For Mg3Au (P6_3/mmc), the biaxial strain in the (0001) plane is sought at which the density comes to 5.38 g/cm³, with a tolerance of 0.01 g/cm³. Each run uses optB88-vdW as implemented in CP2K 2026.2. The available runs are restricted to the settings -1.6, -0.8, 0, +0.8 and +1.6 %.

At 0 %, the first run yields 5.45 g/cm³.

The last value was too high. Because stretching a crystal usually lowers its density, the search continued at +0.8 %, where the value is 5.38 g/cm³.

With this result the target of 5.38 g/cm³ is met within the tolerance, and the search ends.